This part of the report searches for the thickness of a film with (001) faces that gives LiAlO2 (P4_12_12) a minimum direct gap of 3.63 eV, within 0.02 eV, based on calculations with RPBE in SIESTA 5.4.2. All calculations were done on structures that had previously been relaxed with PBEsol. Only the settings 4.7, 7.8, 11 and 14.1 Å were available for the runs.

At 11 Å, the first calculation gives 4.02 eV. This value is higher than the target, and to find out which way to go a second run was made at 7.8 Å, which gives 3.92 eV. The last step went in the right direction but not far enough, so the next run was made further on at 4.7 Å, which gives 3.63 eV. This meets the target of 3.63 eV within the tolerance, which brought the search to an end.

To give a complete picture, the runs are set out below in the same order in which they were made.

| thickness (Å) | minimum direct gap (eV) |
|---|---|
| 11 | 4.02 |
| 7.8 | 3.92 |
| 4.7 | 3.63 |